## Finding the pressure that gives SiO2 (P4_12_12) a chosen maximum zone-centre phonon frequency without LO shift

Calculations with PET-OMAD-S, run in UPET, can tell us at which pressure the maximum zone-centre phonon frequency without LO shift of SiO2 (P4_12_12) comes to 1119.4 cm⁻¹, within a tolerance of 2.0 cm⁻¹. It helps to keep in mind that the calculations cover just 0, 1.5, 3 and 6 GPa, and nothing beyond these settings.

We begin at 0 GPa, which gives 1165.0 cm⁻¹. The first run already used a setting at one end of the available range, and its result came out too high. That leaves only settings on one side to try, so the next run uses 1.5 GPa. It gives 1140.9 cm⁻¹. If the result changed in a straight line, the target would lie at about 2.8 GPa. The run at 3 GPa, the nearest available setting, gives 1128.3 cm⁻¹. That was a move in the right direction, though it fell short. Going further, to 6 GPa, gives 1118.8 cm⁻¹. This result is within the tolerance, which brings the search to an end. An interpolation between the runs suggests that the value would be exactly 1119.4 cm⁻¹ at about 5.81 GPa.